**Locating a target mean nearest-neighbour distance for Bi (R-3m) by varying the shear strain between [0001] and [11-20]**

Calculations with CP2K, using PBE, are employed to determine the shear strain between [0001] and [11-20] at which the mean nearest-neighbour distance of Bi (R-3m) equals 3.105 Å to within 0.001 Å. Calculations are, however, available only at 0, +1.5, +3 and +4.5 %, so the answer must be drawn from these settings alone.

A first calculation at +1.5 % produces 3.113 Å. The value exceeds the target. Since one run alone does not reveal the direction of change, a further calculation is performed at +3 %, yielding 3.104 Å. This falls within the tolerance, and the search concludes after two runs.